Among 10 films that contain silicon, we look for one whose ionisation energy comes to 6.942 eV within 0.090 eV, calculating the ionisation energy with LDA in the unnamed code for one candidate after another. For each of the candidates, the mean nearest-neighbour distance has been determined in previous calculations. The values are as follows.

| candidate | crystal structure | film | mean nearest-neighbour distance (Å) |
|---|---|---|---|
| Si3GeSnC3(11-20) | P3m1 | 6.7 Å | 1.918 |
| In2SiS(11-20) | R3m | 6.4 Å | 2.543 |
| Mg4SiGe(101) | P4/mmm | 3.6 Å | 2.670 |
| SnSiO4(010) | Cmmm | 15.9 Å | 1.828 |
| Si2Ge3C(100) | Imm2 | 3.6 Å | 1.986 |
| MgSiO3(11-20) | R-3 | 9.4 Å | 1.767 |
| MoSiC2(11-20) | P6_3mc | 6.1 Å | 1.855 |
| SiS2(110) | I-42d | 9.5 Å | 2.074 |
| SiSn2C(11-20) | R3m | 3.8 Å | 2.042 |
| SiO2(001) | rutile | 8.0 Å | 1.682 |

Earlier results for films that contain silicon show that those with a larger mean nearest-neighbour distance mostly have a lower ionisation energy. This guides the choice among the candidates.

1. The search starts with In2SiS(11-20), and the result is 5.108 eV.
2. Being too low, this points towards a smaller mean nearest-neighbour distance. The candidate SiS2(110), with a mean nearest-neighbour distance of 2.074 Å, gives 6.783 eV.
3. The last two results, read as a straight line, place the target at a mean nearest-neighbour distance of about 2.029 Å. This points to SiSn2C(11-20), the nearest of the remaining candidates at 2.042 Å, which gives 4.677 eV.
4. That SiSn2C(11-20) moves the result away from the target runs against the rule of thumb and indicates that more than the mean nearest-neighbour distance is involved. The search continues from here. To raise the result, a crystal with a smaller mean nearest-neighbour distance is chosen, namely SiO2(001) at 1.682 Å, and it yields 6.944 eV.

With this value inside the tolerance, the crystal in question has been found.